### Finding the share of In replaced by Al that gives In3AsP2 (Cm) a chosen formation energy

At which share of In replaced by Al does the formation energy of In3AsP2 (Cm) reach −0.498 eV/atom, within 0.020 eV/atom? Calculations with PET-MAD-S 1.6+D3(BJ) in UPET 0.3.1 answer this. Calculations are available only at the following settings: 0, 33.3, 50, 83.3 and 100 %.

A first run at 100 % yields −0.666 eV/atom. Since the first run already sat at one end of the range of settings and its value was too low, the remaining candidates all lie on one side of it. Of these, 50 % comes next, and it gives −0.492 eV/atom. That is close enough to −0.498 eV/atom, and the search stops after two runs. If we interpolate between the runs, exactly −0.498 eV/atom corresponds to about 51.7 %.